The aim is to find which of 12 crystals that contain phosphorus has a minimum direct gap of 0.87 eV, within 0.10 eV. The minimum direct gap is calculated for one candidate at a time with PBE+D3(BJ) in VASP.

Earlier calculations give the formation energy for every candidate, as shown in the following table.

\begin{tabular}{lr}
\hline
candidate & formation energy (eV/atom) \\
\hline
Al3SbAsP (P3m1) & -0.2962 \\
LiP2HO6 (R32) & -1.5592 \\
As4P3Cl3 (Pc) & -0.1061 \\
LiPH2O2 (C2/m) & -1.4128 \\
BPS4 (I222) & -0.3806 \\
BiPN2Cl4 (Cm) & -0.2005 \\
PIF4 (P4/nmm) & -1.8615 \\
AsPTe2Se (R3m) & 0.0105 \\
Mg2PCl (R3m) & -0.8515 \\
LuTlPI (R3m) & -1.0501 \\
Zn2GeP2Cl2 (C2) & -0.2941 \\
NaCdP (P6\_3mc) & -0.2368 \\
\hline
\end{tabular}

The candidates are crystals that contain phosphorus. For such crystals that contain phosphorus, earlier results link a higher formation energy with a smaller minimum direct gap in most cases. The choice relies on this link. The first candidate is LiP2HO6, with a minimum direct gap of 3.27 eV. The result is too high, so the next candidate has a higher formation energy: BPS4, at -0.3806 eV/atom. It gives 2.10 eV. Since the value is above the target, a crystal with a higher formation energy is chosen next. This is AsPTe2Se (0.0105 eV/atom), which gives 0.28 eV. Fitting a straight line to the last two points gives a target formation energy near -0.1163 eV/atom. As4P3Cl3, with -0.1061 eV/atom, is the nearest candidate left and gives 0.74 eV. On a linear estimate, the target corresponds to a formation energy of about -0.1391 eV/atom. Among the candidates not yet tried, BiPN2Cl4 is closest with -0.2005 eV/atom. Its result is 1.01 eV. Result of the search: no match. To meet the target of 0.87 eV, the wanted crystal should have a formation energy between -0.2005 eV/atom and -0.1061 eV/atom, judging from the computed values and the rule used to choose candidates. No untried candidate lies in this range. The best result was 0.74 eV, for As4P3Cl3.